Goal for Ba3HfTi2O9 (Amm2): find the strain along [001] under uniaxial stress that gives a volume per atom of 13.54 Å³, to within 0.02 Å³. Runs are done in VASP at the PBEsol level. Calculations are limited to -2.4, -1.2, 0, +1.2 and +2.4 %.

Run 1, at 0 %, yields 13.33 Å³. Current value too low. As stretching a crystal usually gives it more volume, +1.2 % is the setting to try now. It gives 13.44 Å³. Drawing a straight line through the two latest results points to roughly +2.3 %. At +2.4 %, the nearest setting, the value is 13.54 Å³. This meets the target of 13.54 Å³. Search ends.